Finding the biaxial strain in the (001) plane that gives PdPtSi2 (Pmn2_1) a chosen density

At which biaxial strain in the (001) plane does the density of PdPtSi2 (Pmn2_1) reach 9.47 g/cm³, within 0.01 g/cm³? Calculations with PBE in VASP 6.6.1 answer this. Calculations are available only at 0, +1, +2 and +3 %.

A first run at +2 % yields 9.57 g/cm³. +3 % comes next and gives 9.47 g/cm³. It was chosen because the value so far is too high and stretching a crystal usually lowers its density. This is within the tolerance, so the search ends after two runs.